The aim is to find the biaxial strain in the (001) plane at which Fe (bcc) has a volume per atom of 11.303 Å³ to within 0.020 Å³, using PBEsol in SIESTA. The settings open to us are limited to 0, +1, +2 and +3 %.

The first run, at 0 %, gives 10.985 Å³. Stretching a crystal usually gives it more volume, as is well established. With the value too low, the search moves to +1 % and obtains 11.069 Å³. Drawing a straight line through the last two results suggests about +3.8 %. The nearest setting we can use is +3 %, giving 11.302 Å³. That is within the tolerance of the target, so the search stops here.